This entry searches 16 crystals of space group P4/nmm for one with a bulk modulus of 158.44 GPa, within 8.00 GPa. Each candidate is calculated in turn with PBE in GPAW 26.7.0.

The formation energy of each candidate comes from earlier calculations and is collected in the following table.

| candidate | formation energy (eV/atom) |
|---|---|
| MoSiAs | -0.26 |
| MnWAs | 0.16 |
| LiBeP | -0.60 |
| SrAgHSe | -0.78 |
| NaAgTe | -0.55 |
| SrAgSeCl | -1.42 |
| ZrSiTe | -0.82 |
| CsLiBrCl | -1.84 |
| WO3 | -2.16 |
| LiScCoH5 | -0.40 |
| CsLiCl2 | -1.94 |
| CsLiBr2 | -1.76 |
| WMoSi4 | -0.41 |
| ZrSiS | -1.24 |
| WSiAs | -0.07 |
| NaLiTe | -1.00 |

The choice here is guided by earlier results for crystals of space group P4/nmm, where a higher formation energy has mostly come with a higher bulk modulus.

The first crystal calculated is LiBeP. Its bulk modulus is 63.93 GPa. To bring the value up, a crystal with a higher formation energy is needed. MnWAs, with a formation energy of 0.16 eV/atom, gives 207.17 GPa. Drawing a straight line through the two latest results, the target should lie near a formation energy of -0.10 eV/atom. The closest remaining candidate is WSiAs (-0.07 eV/atom), which yields 169.34 GPa. A linear estimate from the last two results points to a formation energy of about -0.14 eV/atom. MoSiAs, at -0.26 eV/atom, is the nearest of those left, and its result is 160.20 GPa. That is close enough to 158.44 GPa, which makes this the crystal the search was after.